Our task is to find a crystal. It should have a density of states near the Fermi level of 0.83 states/eV per atom, within 0.03 states/eV per atom. The candidates are 17 crystals of space group P4/mmm that contain molybdenum, and we calculate them one by one with PBE in Quantum ESPRESSO.

The next table shows one known value per candidate. It is the mean nearest-neighbour distance, taken from earlier calculations.

| candidate | mean nearest-neighbour distance (Å) |
|---|---|
| AlMo | 2.713 |
| AgMo3 | 2.736 |
| RuMo | 2.748 |
| NbMo3 | 2.755 |
| TiTaMo2 | 2.768 |
| ReMoO6 | 1.880 |
| TiAl5CoMo | 2.648 |
| NbMoCN | 2.178 |
| PtWMo2 | 2.795 |
| CuMo | 2.589 |
| Co2IrMo | 2.610 |
| TiMo | 2.648 |
| Al5Mo3 | 2.705 |
| Zn2CoMo | 2.608 |
| CrMoC2 | 2.116 |
| AlRu2Mo | 2.647 |
| TaMoC2 | 2.212 |

The mean nearest-neighbour distance is a good guide here. For crystals of space group P4/mmm that contain molybdenum, earlier results show that a larger mean nearest-neighbour distance mostly means a higher density of states near the Fermi level. We choose candidates with this in mind. First we calculate Al5Mo3. The result is 0.71 states/eV per atom. The target is higher than this. We move to a crystal with a larger mean nearest-neighbour distance. That is PtWMo2, at 2.795 Å. The result is 0.83 states/eV per atom. This is the crystal we were looking for. The search stops here.